This search looks for the biaxial strain in the (001) plane that brings the density of BaCaTi2O6 (Amm2) to 5.13 g/cm³, with a tolerance of 0.01 g/cm³, using PET-OMAD-S calculations run in UPET. We were able to run the calculations at -1, 0, +1 and +2 %, and at no other settings.

Starting at 0 %, we obtain 5.07 g/cm³. Because stretching a crystal usually lowers its density, a result that is too low tells us which side of the range to try next. We therefore choose -1 % and obtain 5.14 g/cm³.

This lies within the tolerance, which completes the search. An interpolation between the calculated points places the exact value of 5.13 g/cm³ near -0.86 %.